This section determines the thickness of a film with (11-20) faces at which CsKPtBr3Cl3 (R3m) has an electron affinity of 4.69 eV, within 0.02 eV, using PBE in the unnamed plane-wave code. Calculations can only be run at 3.7, 7.5, 11.2 and 15 Å.

The first run, at 11.2 Å, gives 4.94 eV. This is above the target, and one run does not show which way to go, so a second run is made at 3.7 Å. It gives 4.47 eV. The target lies between the results at 3.7 Å and 11.2 Å, so the next run is at 7.5 Å, between them. It gives 4.70 eV. With this, the search is complete after three runs.